The task is to find the pressure at which NaBr (rock salt) has a minimum direct gap of 4.71 eV, to within 0.04 eV. The calculations use PBE in VASP 6.6.1. Only the following settings are available for runs: 0, 2, 4, 6 and 8 GPa.

A first calculation at 4 GPa yields 4.54 eV. The value is below the target. With only one run we do not yet know the direction, so we try 0 GPa and obtain 4.08 eV. A straight line through the last two runs reaches the target at about 5.5 GPa. The nearest available setting is 6 GPa, which gives 4.72 eV. We have reached the target of 4.71 eV within the tolerance, which ends the search.